Volume per atom of BaAgBi (P6_3/mmc) as a function of pressure

At which pressure does the volume per atom of BaAgBi (P6_3/mmc) reach 32.080 Å³, within 0.060 Å³? optB86b-vdW calculations in VASP 6.6.1 are used to find out. Runs are available only at 0, 0.5, 1 and 1.5 GPa.

We begin at 0 GPa and obtain 32.571 Å³. The current value is too high, and pressure lowers the volume per atom. This points to 1 GPa as the next setting. It gives 31.699 Å³. From the last two runs, a straight line places the target at roughly 0.56 GPa, so the nearest available setting, 0.5 GPa, is run next and gives 32.120 Å³. The value falls inside the tolerance, and the search ends here.